Crystals of the CsCl type: picking one by its transverse speed of sound

Which of these 11 crystals of the CsCl type has a transverse speed of sound of 3.483 km/s, within 0.060 km/s? We find out by running LDA in GPAW 26.7.0 on one candidate at a time. We know the mean nearest-neighbour distance of every candidate from earlier calculations. The table shows them.

\begin{tabular}{lr}
\hline
candidate & mean nearest-neighbour distance (Å) \\
\hline
AlCo & 2.4249 \\
TiOs & 2.6300 \\
AlIr & 2.5726 \\
ZrRu & 2.7733 \\
TaMo & 2.7459 \\
CeTe & 3.2473 \\
InPd & 2.7841 \\
AlNi & 2.4546 \\
AlRh & 2.5611 \\
FeRh & 2.5422 \\
CaIn & 3.2335 \\
\hline
\end{tabular}

Here the mean nearest-neighbour distance helps us. For crystals of the CsCl type, earlier results show that a larger mean nearest-neighbour distance mostly means a lower transverse speed of sound, so we pick candidates accordingly. We begin with ZrRu and get 2.945 km/s. Since we're below the target, we try AlRh, with its smaller mean nearest-neighbour distance of 2.5611 Å. It gives 3.449 km/s. That is the one we want, so we stop the search after two runs.